Among 11 crystals of space group P-3m1, the one with a volume per atom of 18.23 Å³, within 0.70 Å³, is sought. The volume per atom is calculated for one candidate at a time, with PBEsol in VASP. Known values of mean atomic mass are given for all candidates in the following table.

| candidate | mean atomic mass (u) |
|---|---|
| SrCa2P2 | 46 |
| MnFeTe2 | 91 |
| Ba2ZrHfSe6 | 102 |
| HfW2C3 | 97 |
| LuScMn2O6 | 43 |
| In8Cu5Au3 | 114 |
| GaIn2N3 | 57 |
| ZrHfMo4N6 | 61 |
| Al2O3 | 20 |
| Dy2CF2 | 75 |
| CaHg2Sb2 | 137 |

Earlier results are available for crystals of space group P-3m1. They show that those with a higher mean atomic mass mostly have a larger volume per atom, and the candidates are chosen accordingly. For LuScMn2O6, taken first, a volume per atom of 11.30 Å³ is found. This is too low. So a crystal with a higher mean atomic mass is taken next: Dy2CF2, with 75 u. It gives 14.55 Å³. The target is placed at a mean atomic mass of about 111 u by a straight line. The nearest candidate left is In8Cu5Au3, with 114 u. It gives 19.62 Å³. A straight line through the last two results puts the target at a mean atomic mass of about 103 u. Of the crystals left, Ba2ZrHfSe6 comes nearest, with 102 u. It gives 27.27 Å³. For Ba2ZrHfSe6, the value moved the wrong way. The mean atomic mass is therefore not the only factor. The search goes on. Since the value is too high, we picked MnFeTe2, which has a lower mean atomic mass of 91 u. The result is 18.69 Å³. This is the crystal that was looked for, and the search ends.